SrGaGeH (P3m1): biaxial strain in the (0001) plane required for a given density

For SrGaGeH (P3m1), the density is to be brought to 4.97 g/cm³, within 0.01 g/cm³, by choice of biaxial strain in the (0001) plane. Each run is a calculation with PBEsol in Quantum ESPRESSO. Runs can be carried out at 0, +1, +2 and +3 % and at no other setting.

First run: 0 %, result 5.17 g/cm³. The value so far is too high. Since stretching a crystal usually lowers its density, the next run uses +2 %. It gives 5.04 g/cm³.

The linear estimate from the last two runs is about +3.1 %. The next run is at the nearest setting, +3 %, and gives 4.97 g/cm³. This meets the target: at +3 %, the value is 4.97 g/cm³. The search took three runs.